The band gap of crystals that contain yttrium: looking for a target value

Which of 11 crystals that contain yttrium has a band gap of 2.85 eV, within 0.20 eV? To find out, the band gap was calculated for one candidate after another with r2SCAN in the unnamed code. The volume per atom of each candidate is already known from earlier calculations and is listed in the table below.

<table>
<tr><th>candidate</th><th>volume per atom (Å³)</th></tr>
<tr><td>YGaIn2O6 (P-6m2)</td><td>13.1</td></tr>
<tr><td>YScGa2O6 (R3)</td><td>11.2</td></tr>
<tr><td>YScAlInO6 (R3)</td><td>11.4</td></tr>
<tr><td>Y2InN3 (P4/mmm)</td><td>14.1</td></tr>
<tr><td>CaLiY6 (P-6m2)</td><td>32.9</td></tr>
<tr><td>YAgO2 (P6_3/mmc)</td><td>16.5</td></tr>
<tr><td>CaYFe2O5 (P4/mmm)</td><td>11.9</td></tr>
<tr><td>Y3Mg3AgAu2 (Amm2)</td><td>22.7</td></tr>
<tr><td>Y2InCu3O6 (C2/m)</td><td>14.8</td></tr>
<tr><td>ThY3 (Cu3Au type)</td><td>32.7</td></tr>
<tr><td>YAs (rock salt)</td><td>24.7</td></tr>
</table>

Previous results indicate that, for crystals that contain yttrium, those with a larger volume per atom tend to have a smaller band gap. I used this to select the candidates.

The calculation for CaLiY6, the first candidate, gives 0.00 eV.

Since the result is too low, I moved to YAgO2, whose volume per atom is smaller at 16.5 Å³, and this gives 2.89 eV.

This is close enough to 2.85 eV to meet the tolerance, so this crystal is the one that was wanted.